Here we search for the thickness of a hydrogen-capped film with (11-20) faces that gives Si3Ge (R3m) an electron affinity of 3.591 eV, within 0.030 eV, using r2SCAN+rVV10 in the unnamed code. Keep in mind that runs can be done at 3.9, 7.8, 11.6 and 15.5 Å and nowhere in between.

At 3.9 Å, the first result is 2.804 eV.

The first result, taken at an end of the range, was too low. That leaves settings on one side only, so we go on with 7.8 Å, which yields 3.400 eV.

The step helped but was too short. Continuing to 11.6 Å gives 3.577 eV.

That is close enough to the target of 3.591 eV, and we are done after three runs.